## Finding the pressure that gives AlGa2P2N (Imm2) a target volume per atom

Using PBE in VASP, the pressure was adjusted from run to run to bring the volume per atom of AlGa2P2N (Imm2) to 16.3 Å³, within 0.1 Å³. The available settings are limited to 0, 5, 10 and 20 GPa.

A first calculation at 0 GPa returns 17.1 Å³. The value so far is too high. Since pressure lowers the volume per atom, the next run used 10 GPa, which gave 15.7 Å³. A straight line through the last two runs reaches the target at about 5.7 GPa. The nearest available setting is 5 GPa, which gives 16.4 Å³. As this is close enough to the target of 16.3 Å³, no further runs were needed.